**Target transverse strain for Si2GeO6 (C2): search over strain along [100] under uniaxial stress**

For Si2GeO6 (C2), we look for the strain along [100] under uniaxial stress at which the transverse strain equals -0.205 % to within 0.040 %. Each run uses rigid-ion Morse in LAMMPS. Only the settings -2.4, -1.2, +1.2 and +2.4 % can be computed, and the search is restricted to them.

We start at +2.4 % and obtain -0.480 %. The value so far is too low. Since a crystal that is stretched in one direction usually shrinks across it, the next run moves to -1.2 %. It gives 0.211 %. A straight line through the last two runs reaches the target at about +1.0 %. The nearest available setting is +1.2 %, which gives -0.223 %. The result is close enough to -0.205 %, and no further runs are needed.